Using the unnamed code with PBE, we searched for the pressure that brought the volume per atom of CuAuPd2Sn2 (P-3m1) to 17.4 Å³, within a tolerance of 0.1 Å³. Only the settings 0, 2.5, 5, 7.5 and 10 GPa were available for the calculations.

A first calculation was performed at 0 GPa and yielded 17.7 Å³. The next step followed from the fact that pressure lowers the volume per atom. Given that the value so far was too high, 2.5 GPa was evaluated and produced 17.3 Å³. With this value within the tolerance, the search ended.